The question is which pressure gives Ti8CN3 (C222) a density of 5.125 g/cm³, within 0.020 g/cm³. Runs at several settings with PET-OMAD-S in UPET answer it. For reference, the available settings are 0, 4, 8 and 12 GPa, and no others.

A first run is made at 0 GPa. The result is 4.827 g/cm³. The current value is too low. From physics, pressure raises the density, so the search steps to 8 GPa. This gives 5.062 g/cm³. The last two points define a straight line that meets the target at about 10.1 GPa. At 12 GPa, the closest available setting, the value is 5.166 g/cm³. The search ends without a match. The target of 5.125 g/cm³ lies between the results for 8 GPa and 12 GPa, two neighbouring settings, but neither is within the tolerance. The closest is 12 GPa, with 5.166 g/cm³. A straight line between the two results reaches the target at about 10.4 GPa.